**Search for a specified mean nearest-neighbour distance among crystals of space group I-4**

Which of 12 crystals of space group I-4 has a mean nearest-neighbour distance of 2.7708 Å, to within 0.0400 Å? To answer this, the mean nearest-neighbour distance is calculated for individual candidates in turn, using PBEsol in ABINIT.

The table below lists the known mean atomic mass for each candidate.

<table>
<tr><th>candidate</th><th>mean atomic mass (u)</th></tr>
<tr><td>ZnAg2GeTe4</td><td>108.0</td></tr>
<tr><td>GaInAg2Te4</td><td>113.8</td></tr>
<tr><td>HfGe2SnO8</td><td>47.5</td></tr>
<tr><td>VAlSe4</td><td>65.6</td></tr>
<tr><td>Li2HgI4</td><td>103.2</td></tr>
<tr><td>ScSbO4</td><td>38.5</td></tr>
<tr><td>ZrHfSiGeO8</td><td>41.5</td></tr>
<tr><td>SrW2PbO8</td><td>65.9</td></tr>
<tr><td>AlGaCdS4</td><td>48.2</td></tr>
<tr><td>BeSn2PbAs4</td><td>94.2</td></tr>
<tr><td>VAlTe4</td><td>98.1</td></tr>
<tr><td>ZrHfTiSiO8</td><td>39.5</td></tr>
</table>

For crystals of space group I-4, earlier results indicate that the mean nearest-neighbour distance is mostly larger where the mean atomic mass is higher. This trend is used to select the next candidate.

1. Starting with VAlSe4, the calculation yields a mean nearest-neighbour distance of 2.3035 Å.
2. The result lies below the target, so Li2HgI4 is taken next because of its higher mean atomic mass of 103.2 u. It gives 2.7530 Å.

This crystal matches the target of 2.7708 Å within the tolerance. The search ends after two runs.